### Electron affinity among sheets that contain oxygen

Goal: among 11 sheets that contain oxygen, find one with an electron affinity of 8.6 eV, within 0.1 eV. Electron affinity is calculated one candidate at a time with rev-vdW-DF2 in VASP 6.6.1. For each candidate, band gap is already known from earlier calculations:

| candidate | form | band gap (eV) |
|---|---|---|
| AgBiCl2O | single layer | 0.919 |
| CrWO6 | single layer | 0.146 |
| Hg2MoO4 | 2 layers | 1.990 |
| SnPbCl2O2 | single layer | 2.097 |
| Bi2S2O | single layer | 0.967 |
| AlHO2 | 5 layers | 4.127 |
| AgPb4ClO4 | single layer | 2.657 |
| LiH2NO3 | 2 layers | 2.476 |
| Cr3AlCl4O4 | single layer | 0.885 |
| SnO2 | single layer | 2.581 |
| GeO | 5 layers | 1.196 |

The choice follows a trend seen before in sheets that contain oxygen. A larger band gap there mostly means a smaller electron affinity. Run 1, LiH2NO3: 3.4 eV. The result is below target, so Cr3AlCl4O4, with a smaller band gap of 0.885 eV, is next. It gives 5.0 eV. Result too low. Next candidate CrWO6, band gap 0.146 eV, smaller than before. Result 8.6 eV. The result is close enough to 8.6 eV, so this crystal is the one. Search finished.